Among 8 crystals of two elements, we look for one with a minimum direct gap of 1.5 eV, within 0.2 eV. The minimum direct gap is calculated with BLYP using Quantum ESPRESSO 7.5, for one candidate after another.

The table below gives the known mean atomic mass of each candidate.

| candidate | mean atomic mass (u) |
|---|---|
| SiC (P6_3mc) | 20.0 |
| Al2O3 (R-3c) | 20.4 |
| ZnO (wurtzite) | 40.7 |
| SiO2 (P6_322) | 20.0 |
| ScN (rock salt) | 29.5 |
| ZnO (P4_2/mnm) | 40.7 |
| ZnO (rock salt) | 40.7 |
| ZnO (zinc blende) | 40.7 |

Earlier results for crystals of two elements show that those with a higher mean atomic mass mostly have a smaller minimum direct gap, and this guides the choice of candidates.

We begin with ZnO (P4_2/mnm). Its minimum direct gap comes out as 0.8 eV. Below the target: a lower mean atomic mass is needed, and ScN, at 29.5 u, gives 1.0 eV. As the value falls short of the target, a crystal with a lower mean atomic mass is chosen next. This is Al2O3, at 20.4 u, and the result is 5.8 eV. After three runs, it is worth taking stock. The rule behind the search, together with the values computed so far, places the wanted mean atomic mass between 20.4 u and 29.5 u. None of the candidates left to try has a value in that interval, so the search stops at this point. Of the crystals computed, ScN came closest, at 1.0 eV.